### Finding the thickness of a film with (11-20) faces that gives NbMoN2 (P-6m2) the desired mean nearest-neighbour distance

Calculations with PET-OMAD-S in UPET were used to determine at which thickness of a film with (11-20) faces the mean nearest-neighbour distance of NbMoN2 (P-6m2) comes to 2.084 Å, within 0.003 Å. Runs are available at 4.4, 5.9, 7.4 and 8.9 Å and at no other settings, which means the setting in question can only be one of these.

Starting at 5.9 Å, the calculation gives 2.053 Å. Being too low, this value calls for a second run to settle the direction, made at 7.4 Å and giving 2.075 Å. The result moved toward the target without reaching it, so the search goes on to 8.9 Å, where the value is 2.083 Å. The result is within the tolerance of the target, which concludes the search.